Looking among 14 films with (11-20) faces for a surface energy of 0.795 J/m² within 0.070 J/m². Surface energy is calculated for one candidate at a time, with MACE-MPA-0 in MACE. Mean nearest-neighbour distance for each candidate, from earlier calculations:

```
candidate,crystal structure,film,mean nearest-neighbour distance (Å)
CuAu(11-20),WC type,4.3 Å,2.569
TeO3(11-20),R-3c,5.1 Å,1.890
Pb2TeSe(11-20),R-3m,4.5 Å,2.915
CdZnS2(11-20),R3m,8.0 Å,2.374
In2SbAs(11-20),R3m,8.9 Å,2.704
AlBSb2(11-20),R3m,6.1 Å,2.272
ScGaN2(11-20),R-3m,6.2 Å,1.995
Mg2PCl(11-20),P-6m2,9.0 Å,2.584
SnGeSiC(11-20),P3m1,3.7 Å,2.011
Ti(11-20),P6/mmm,11.3 Å,2.672
Al3In2P5(11-20),R3m,6.0 Å,2.391
MgZnCdO3(11-20),P3m1,4.6 Å,1.961
MoSiC2(11-20),P3m1,4.6 Å,1.879
HgGeSb2(11-20),R3m,4.5 Å,2.688
```

Earlier results for films with (11-20) faces show that those with a larger mean nearest-neighbour distance mostly have a lower surface energy. This guides the choice. First candidate: MgZnCdO3(11-20), surface energy 1.243 J/m². This is too high, so a crystal with a larger mean nearest-neighbour distance is taken next: AlBSb2(11-20), whose mean nearest-neighbour distance is 2.272 Å. It gives 0.269 J/m². The last two results, joined by a straight line, reach the target at a mean nearest-neighbour distance of approximately 2.104 Å. The next candidate is therefore SnGeSiC(11-20) (2.011 Å), giving 0.808 J/m². Done: SnGeSiC(11-20) gives 0.808 J/m², in three runs.